For SnO2 (rutile), we search for the pressure that brings the volume per atom to 11.753 Å³. A result within 0.030 Å³ counts as a match. The method is rigid-ion Morse, and the program is LAMMPS. The runs are limited to 0, 4, 8 and 12 GPa.

At 0 GPa, the first run gives 11.966 Å³.
The result was too high, so the setting had to change. From physics, pressure lowers the volume per atom. This points to 8 GPa, which gave 11.560 Å³.
We draw a straight line through the last two results. It meets the target at about 4.2 GPa. So we run at 4 GPa, the closest available setting, and get 11.755 Å³.
That is close enough to the target of 11.753 Å³. The search stops here.